For TiC (rock salt), the biaxial strain in the (001) plane was sought at which the density equalled 4.98 g/cm³ to within 0.01 g/cm³. The density was calculated with GFN1-xTB using tblite. No settings other than -0.75, 0, +0.75 and +1.5 % could be used for the runs.

A first calculation was carried out at 0 % and gave 5.07 g/cm³.
The current value was too high, and because stretching a crystal usually lowers its density, the search turned to the side this implied. At +0.75 % the result was 5.03 g/cm³.
From a linear estimate based on the last two runs, the target was expected at about +1.69 %. The next run, at +1.5 %, gave 4.98 g/cm³.
This met the target of 4.98 g/cm³ within the tolerance, and no further runs were made.

The following table records every run in the sequence in which it was carried out.

```
strain (%)  density (g/cm³)
0                      5.07
0.75                   5.03
1.5                    4.98
```